Goal: find the biaxial strain in the (001) plane at which the minimum direct gap of ZrHf2TiO8 (C2/m) is 2.92 eV, give or take 0.01 eV. The calculations are done with r2SCAN in VASP. All geometries were relaxed with PBE beforehand. Only a fixed set of settings is available for runs, namely -2.25, -1.5, -0.75 and 0 %.

We start at -1.5 % and get 2.97 eV.

That is too high, and from one run we cannot tell which way to go, so the second run is at -0.75 %. It gives 2.92 eV. This is close enough to the target of 2.92 eV, which ends the search after two runs.